Crystals that contain titanium: a search by minimum direct gap

We search 11 crystals that contain titanium for one with a minimum direct gap of 0.82 eV, allowing 0.03 eV either way. Each candidate is calculated on its own, with r2SCAN+D3(BJ) in VASP.

From earlier calculations we already know the mean nearest-neighbour distance of each candidate. Here they are:

```
candidate   structure  mean nearest-neighbour distance (Å)
MgTiSe3          P4mm                               2.4367
TiPtS4           P2/m                               2.4027
ZrHf2TiSe8      P-3m1                               2.6428
TiSeS             R3m                               2.4765
TiSnSe2S2        P3m1                               2.5430
TiSnSe4         P-3m1                               2.6315
HfTiS4           P3m1                               2.4790
TiS2             R-3m                               2.4156
Hf2TiSe6        P-3m1                               2.6267
TiSnS4           P3m1                               2.4935
TiP2O6F2        P-3m1                               1.5498
```

Earlier results tell us something useful about crystals that contain titanium: when the mean nearest-neighbour distance is larger, the minimum direct gap is mostly smaller. This guides which candidate we pick.

For TiSnSe4, the first one we try, the minimum direct gap is 0.45 eV. To bring the value up, we go to a crystal with a smaller mean nearest-neighbour distance: TiSeS, at 2.4765 Å. This gives 0.96 eV. A straight line through the last two results puts the target at a mean nearest-neighbour distance of about 2.5190 Å. Of the crystals left, TiSnSe2S2 comes nearest, with 2.5430 Å, and it gives 0.52 eV. If we draw a straight line through the last two results, the target falls at a mean nearest-neighbour distance of about 2.4977 Å. The closest remaining candidate is TiSnS4 (2.4935 Å), which gives 0.83 eV. So this is the crystal we were looking for, and the search stops here after four runs.